At which pressure does the lattice parameter c of WMo6C7 (P-6m2) reach 19.9410 Å, within 0.0030 Å? You answer this with MACE-MPA-0 calculations in MACE. Only the settings 0, 2, 4 and 6 GPa are available for runs.

A first calculation at 0 GPa gives 20.0102 Å. The current value is too high. From physics we know that pressure usually shortens the lattice parameters, so 2 GPa is the sensible next choice. It yields 19.9872 Å. A linear estimate from the last two runs points to about 6.0 GPa. You take the closest setting, 6 GPa, and get 19.9414 Å. This lies within the tolerance, so the search stops.